This entry finds the thickness of a film with (110) faces at which the band gap of AlSb (zinc blende) reaches 1.379 eV, within 0.040 eV. Calculations with PBEsol+D3(BJ) in PySCF supply each value. The calculations use crystal structures relaxed beforehand with another method, PBE. Only the settings 4.4, 8.8, 13.2 and 17.6 Å are available for this search.

The first run, at 17.6 Å, gives 0.602 eV.

The opening run takes the outermost setting and falls short of the target. No setting lies further out, so the next candidate is 13.2 Å. It gives 0.603 eV.

The value moved toward the target without reaching it. A run further on, at 8.8 Å, gives 0.697 eV.

The step went the right way and stopped short, so the run at 4.4 Å, further along, follows and gives 1.395 eV.

This result is close enough to 1.379 eV, and the search ends after four runs.